Search over biaxial strain in the (0001) plane for a set mean nearest-neighbour distance of ZnS (P6_3mc)

The question is which biaxial strain in the (0001) plane brings the mean nearest-neighbour distance of ZnS (P6_3mc) to 2.3364 Å, within 0.0006 Å. Calculations with r2SCAN in VASP answer it. Runs are possible only at -1.6, -0.8, 0, +0.8 and +1.6 %.

Starting at −0.8 % yields 2.3232 Å. The value so far is too low. It is known that stretching a crystal usually moves its atoms apart. This points to 0 %. The run there gave 2.3326 Å. The value improved but still misses the target. The search moves on to +0.8 % and gets 2.3361 Å. This meets the target of 2.3364 Å within the tolerance. The search stops after three runs.